## Finding the pressure for a target lattice parameter a in H2C6S2I2O (P-1)

At which pressure does the lattice parameter a of H2C6S2I2O (P-1) reach 6.7245 Å, within 0.0200 Å? We answer this with r2SCAN+D3(BJ)-ATM calculations in the unnamed code. The calculations can be run at 0, 1.5, 3 and 4.5 GPa and at no other settings.

At 0 GPa, the calculation gives 6.9338 Å.

So far the result is too high. It is known that pressure usually shortens the lattice parameters, so 1.5 GPa is the next setting to try. It gives 6.7242 Å.

The search ends at 1.5 GPa with 6.7242 Å, matching 6.7245 Å, after two runs.